It was to be determined which of 8 crystals that contain lanthanum has an effective hole mass of 0.82 mₑ within 0.06 mₑ. Candidates were calculated one after the other using VASP 6.6.1 at the rSCAN level.

From earlier calculations, the following values of minimum direct gap are available for the candidates.

```
candidate	minimum direct gap (eV)
La2SO2 (P-3m1)	3.6
KLaTe2 (R-3m)	2.5
Ba2LaSbO6 (R-3)	4.9
LaYO3 (P3m1)	4.9
NaLaTi2S6 (Amm2)	0.8
LaScO3 (P3m1)	4.2
KLaS2 (R-3m)	3.2
LaAlO3 (P3m1)	3.3
```

For crystals that contain lanthanum, it was found earlier that the effective hole mass is mostly larger where the minimum direct gap is larger. This trend is used in selecting candidates.

LaScO3 was calculated first, yielding an effective hole mass of 1.98 mₑ. The value exceeds the target. Accordingly, La2SO2, whose minimum direct gap is smaller at 3.6 eV, was calculated next and yielded 1.57 mₑ. A linear estimate from the last two results indicated a minimum direct gap of about 2.5 eV. The nearest remaining candidate, KLaTe2 (2.5 eV), yielded 0.52 mₑ. Drawing a straight line through the previous two results pointed to a minimum direct gap of about 2.8 eV. Among those left, KLaS2 (3.2 eV) was closest. Its result was 0.83 mₑ. The target of 0.82 mₑ is thus met within the tolerance, and the search is concluded after four runs.